The question here is at which biaxial strain in the (0001) plane the band gap of Zn2TeS (R3m) reaches 0.29 eV, within 0.01 eV. We answer it with PBEsol calculations in VASP. The choice is limited to -1.6, -0.8, 0, +0.8 and +1.6 %. Runs at other settings are not possible.

Our starting point is -0.8 %, which gives 0.24 eV.

Since the result is too low and the direction is not yet known, a second run follows at +0.8 %, giving 0.30 eV.

With this result inside the tolerance, the search is complete. It took two runs in total.